Among 11 films that contain aluminium, a crystal with an ionisation energy of 4.73 eV within 0.10 eV is sought. The candidates are calculated one after another with PBE in VASP 6.6.1. Prior to these calculations, the structures were relaxed with PBEsol.

The band gap of each candidate, known from earlier calculations, is listed in the following table.

| candidate | crystal structure | film | band gap (eV) |
|---|---|---|---|
| AlHO2(010) | Pnma | 5.7 Å | 4.434 |
| AlIn2Sb2P(010) | Imm2 | 4.4 Å | 0.602 |
| AlSb(110) | zinc blende | 13.1 Å | 0.619 |
| Li3Al3Cl2F10(110) | – | 9 Å, Cl at the surface | 5.375 |
| Al2BiAs(11-20) | P3m1 | 8.5 Å | 0.992 |
| TaAlO4(010) | Pbcn | 11.3 Å | 3.410 |
| SrAl2Si2(11-20) | P-3m1 | 8.4 Å | 0.434 |
| La2ScAlO6(11-20) | R-3 | 5.6 Å | 3.784 |
| AlGaInAs3(11-20) | P3m1 | 4.1 Å | 1.666 |
| CaAl2Si2(11-20) | – | 8 Å, Ca at the surface | 0.392 |
| AlIn3N4(10-10) | – | 12 Å, Al at the surface | 0.495 |

Earlier results indicate that, within films that contain aluminium, the ionisation energy mostly rises with the band gap: those with a larger band gap have a higher ionisation energy. The search was directed on this basis.

Calculation of La2ScAlO6(11-20) as the first candidate yields 5.82 eV.

This result is too high, so a crystal with a smaller band gap is taken next: AlGaInAs3(11-20), with a band gap of 1.666 eV. It gives 5.29 eV.

To lower the result, a crystal with a smaller band gap is selected: Al2BiAs(11-20) (0.992 eV). Its calculation yields 4.71 eV.

This crystal is therefore the one that was sought, and the search was concluded after three runs.